Matching a required band gap within a set of films that contain gallium

Calculations with PBE in the unnamed code were run one candidate at a time to find which of 11 films that contain gallium gives a band gap of 0.672 eV within 0.040 eV.

Previously calculated mean nearest-neighbour distances of the candidates are listed below.

| candidate | crystal structure | film | mean nearest-neighbour distance (Å) |
|---|---|---|---|
| GaIn3N4(010) | Cm | 7.0 Å | 2.022 |
| Ga3As2P(100) | I-4m2 | 4.0 Å | 2.372 |
| AlGa2As2P(11-20) | P3m1 | 10.0 Å | 2.414 |
| GaIn5Pt3(100) | I-4m2 | 6.8 Å | 2.711 |
| LiGaTe2(11-20) | R3m | 15.4 Å | 2.604 |
| Y5Mn5Al3Ga2(100) | – | 10 Å, Ga at the surface | 2.638 |
| AlGa2In3As3P3(10-10) | P31m | 18.5 Å | 2.474 |
| GaHg2PtPb2(11-20) | R-3m | 7.1 Å | 2.827 |
| Ga2InTe3(001) | – | 9 Å, Ga at the surface | 2.914 |
| Ga6Sb3AsP2(10-10) | P31m | 12.5 Å | 2.462 |
| GaAg2Sn(11-20) | P-6m2 | 6.5 Å | 2.689 |

Earlier results for films that contain gallium showed that those with a larger mean nearest-neighbour distance mostly had a smaller band gap. This trend was used to choose the next candidate.

The first candidate was AlGa2As2P(11-20), with a band gap of 0.902 eV.

To bring the value down, a larger mean nearest-neighbour distance was needed. AlGa2In3As3P3(10-10), at 2.474 Å, was calculated and returned 0.689 eV.

This crystal matched the requirement, and the search ended after two runs.